For Si7SnC8 (P3m1), the biaxial strain in the (0001) plane giving a volume per atom of 11.24 Å³ within 0.05 Å³ is sought through r2SCAN calculations in the unnamed code. The accessible settings are limited to -2.4, -1.2, 0, +1.2 and +2.4 %.

Starting from +2.4 %, the result is 11.48 Å³.

Physical reasoning sets the next step: stretching a crystal usually gives it more volume. As the value is too high, the search continues at +1.2 % and obtains 11.24 Å³. Agreement with the target of 11.24 Å³ is within the tolerance, which concludes the search after two runs.